## Band gap as a selection criterion for crystals of four elements

Among 10 crystals of four elements we look for a crystal whose band gap is 0.885 eV to within 0.100 eV. Each candidate is calculated separately with PBE, using Quantum ESPRESSO. The table below gives the formation energy of every candidate, taken from earlier calculations.

| candidate | structure | formation energy (eV/atom) |
|---|---|---|
| LaAlGaAu3 | P2/m | −0.62 |
| Sr2ZrSnO6 | Fm-3m | −2.73 |
| Ti2NiPdSi2 | Pmc2_1 | −0.84 |
| SnGeSiC | P3m1 | 0.39 |
| Ca2ScTaO6 | P4/mmm | −3.04 |
| CsTl3Pb4Br12 | Pm | −1.11 |
| Zr3HfC3N | Amm2 | −1.19 |
| BaZrAl2O6 | I-42m | −2.86 |
| Rb2SnPbI6 | P4/mmm | −1.04 |
| CaZnCdS3 | P3m1 | −1.06 |

For crystals of four elements, earlier results suggest that a higher formation energy usually comes with a smaller band gap, so the choice follows that trend.

The first candidate is CsTl3Pb4Br12. Its band gap comes out as 2.691 eV. Since the value exceeds the target, we turn to a crystal with a higher formation energy, SnGeSiC (0.39 eV/atom). Its result is 0.000 eV. This is too low, so a crystal with a lower formation energy is taken next: Ti2NiPdSi2, with −0.84 eV/atom. It gives 0.000 eV. A candidate with a lower formation energy should bring the value up. The next one is CaZnCdS3, whose formation energy is −1.06 eV/atom, and it gives 1.514 eV. Linear estimate from the last two results: the target should lie at a formation energy near −0.97 eV/atom. The closest remaining candidate is Rb2SnPbI6, with −1.04 eV/atom. Its result is 0.842 eV. With a result this close to 0.885 eV, this crystal is the one looked for, and the search is complete.